### Search over biaxial strain in the (010) plane for a chosen Fermi velocity of TiAlCoIr (Pmmm)

At which biaxial strain in the (010) plane does the Fermi velocity of TiAlCoIr (Pmmm) come to 3.30 ×10⁵ m/s, within 0.04 ×10⁵ m/s? This was answered with PBE calculations in FLEUR MaX-R8.1. Runs were possible only at -2, -1, 0, +1 and +2 %.

Run 1 was made at 0 % and gave 3.66 ×10⁵ m/s.

The value was above the target. With a single run the direction was unknown, so a second run followed at +1 %, giving 3.84 ×10⁵ m/s.

From a straight line through the last two points, the target lay at about -2.0 %. A run at the nearest available setting, -2 %, returned 3.27 ×10⁵ m/s.

The tolerance was met at this point, and the search for 3.30 ×10⁵ m/s was complete.